**A crystal with a prescribed density from among crystals of space group C222**

Which of 9 crystals of space group C222 reaches a density of 4.7 g/cm³, within 0.2 g/cm³? To answer this, I computed the density of one candidate at a time with PET-MAD-S 1.6 in UPET.

The candidates and their known mean atomic masses are shown in the table below.

| candidate | mean atomic mass (u) |
|---|---|
| Ge2BiSb3S8 | 69.7 |
| YScTa2Ga4As4 | 89.5 |
| In8CuAu | 117.9 |
| Al8Cu2AgAu | 54.0 |
| V2O | 39.3 |
| Si2GeO6 | 25.0 |
| TiV2Si6 | 35.4 |
| Si11Sn | 35.6 |
| V3Si4As2 | 46.1 |

Earlier results for crystals of space group C222 show that those with a higher mean atomic mass mostly have a higher density. I used this trend to guide the choice of candidates.

I started the search with V3Si4As2, whose density came out as 5.8 g/cm³. Since the result is above the target, the next candidate was Si2GeO6, with a lower mean atomic mass of 25.0 u. This gave 2.9 g/cm³. A linear estimate from the last two results places the target near a mean atomic mass of 38.1 u. The nearest remaining candidate is V2O, with 39.3 u, which gave 5.9 g/cm³. Drawing a straight line through the two most recent points, I expect the target at a mean atomic mass of roughly 33.6 u. I therefore calculated TiV2Si6, whose mean atomic mass of 35.4 u is the closest left, and obtained 4.6 g/cm³. This agrees with 4.7 g/cm³ within the tolerance, so no further candidates needed to be examined.